Locating a wanted formation energy among crystals that contain calcium

Here the question is which of 10 crystals that contain calcium reaches a formation energy of −1.9182 eV/atom, within 0.0900 eV/atom. We answer it by calculating one candidate after another with r2SCAN in the unnamed plane-wave code. For each candidate, earlier calculations already provide the volume per atom. The following table summarises these values.

| candidate | structure | volume per atom (Å³) |
|---|---|---|
| Ca3BN3 | P4/mmm | 14.577 |
| CaHgI3 | R3c | 40.215 |
| SrCaHf2O6 | Pmm2 | 13.930 |
| SrCaNb2O6 | P4/mmm | 12.967 |
| CaRuO3 | cubic perovskite | 11.779 |
| Ca2ZnO3 | P-3m1 | 12.251 |
| Ca2AuBrO2 | R-3m | 19.830 |
| Sr2Ca2As2O | Imm2 | 25.148 |
| CaLiSn | P-6m2 | 25.036 |
| Ca3Au3Sb2P | P-6 | 22.709 |

For crystals that contain calcium, earlier results link a larger volume per atom to a higher formation energy in most cases, and the search relies on this link.

1. The search starts with Ca3BN3, whose formation energy comes out at −1.2686 eV/atom.
2. To bring the result down, the next candidate is CaRuO3, whose volume per atom of 11.779 Å³ is smaller. It gives −1.9286 eV/atom.

With this result, the search has found the crystal it looks for.